This section asks which share of Sc replaced by Y gives Sc2InN3 (P4/mmm) a volume per atom of 12.01 Å³, within 0.10 Å³, and answers it with MACE-MPA-0+D3(BJ) calculations in MACE 0.3.16. Calculations can be done at 0, 12.5, 62.5, 87.5 and 100 % and at no other setting.

The search begins at 100 %, with a result of 13.99 Å³. A value that is too high at the outermost setting leaves a single direction open. The search therefore continues with 62.5 % and obtains 13.14 Å³.

By a linear estimate from the last two runs, the target lies at about 13 %. The next run is at 12.5 %, the nearest available setting, and gives 12.01 Å³. The result lies close enough to 12.01 Å³, so the search stops after three runs.